We wish to know the strain along [11-20] under uniaxial stress at which the volume per atom of BN (P6_3/mmc) comes to 8.816 Å³, give or take 0.009 Å³. Calculations with rev-vdW-DF2, carried out in VASP, will settle the question. Runs are available at -2.4, -1.6, -0.8 and 0 % only, so the answer must be sought among these settings.

Starting at -0.8 %, the result is 8.871 Å³. It is known that stretching a crystal usually gives it more volume. With the present result too high, that points us towards -1.6 %, and the calculation there gives 8.812 Å³. This is within the tolerance, so the search stops here.